### Tuning the density of Ni3PdSn4 (Pm) by varying the biaxial strain in the (100) plane

The aim of this part was to find the biaxial strain in the (100) plane at which the density of Ni3PdSn4 (Pm) reached 9.144 g/cm³, within 0.002 g/cm³. To answer this, calculations were run with PBEsol in VASP 6.6.1. Runs were possible only at the settings 0, +1, +2 and +3 %, so the calculations were limited to these values.

The first setting tried was 0 %, and the result was 9.258 g/cm³. At this point the value was too high. From physics, stretching a crystal usually lowers its density. Following this, +2 % was run next and gave 9.149 g/cm³. Since the last step moved toward the target without reaching it, the next run was made further on, at +3 %, and gave 9.143 g/cm³. The result was within the tolerance, and the search ended here after three runs.

All the runs described above are listed in the table below, in the order in which they were carried out.

\begin{tabular}{lr}
\hline
strain (\%) & density (g/cm³) \\
\hline
0 & 9.258 \\
2 & 9.149 \\
3 & 9.143 \\
\hline
\end{tabular}